# Searching among crystals of space group Fm-3m that contain tungsten for a crystal with a chosen mean nearest-neighbour distance

Calculations at the EAM level in LAMMPS 22 Jul 2025 are used here to find, one by one, which of 10 crystals of space group Fm-3m that contain tungsten has a mean nearest-neighbour distance of 2.7063 Å, within 0.0090 Å. For all candidates the mean atomic mass is known in advance, as the table shows.

```
candidate  mean atomic mass (u)
AuW3                        187
Cu7W                         79
Au3W                        194
CoW3                        153
Ag3W                        127
Fe3W                         88
Ta3W                        182
NiW3                        153
CuW3                        154
TaW3                        183
```

Guiding the choice is a rule from earlier results for crystals of space group Fm-3m that contain tungsten: a higher mean atomic mass mostly comes with a larger mean nearest-neighbour distance.

1. Starting with AuW3, the calculation gives 2.8043 Å.
2. Too high. Next is NiW3, whose mean atomic mass of 153 u is lower, with a result of 2.6969 Å.
3. Joining the last two results by a straight line gives a mean atomic mass of about 156 u. CuW3, with 154 u, is nearest among those left and yields 2.7106 Å.

Here the result is within the tolerance around the target 2.7063 Å, so this is the crystal sought.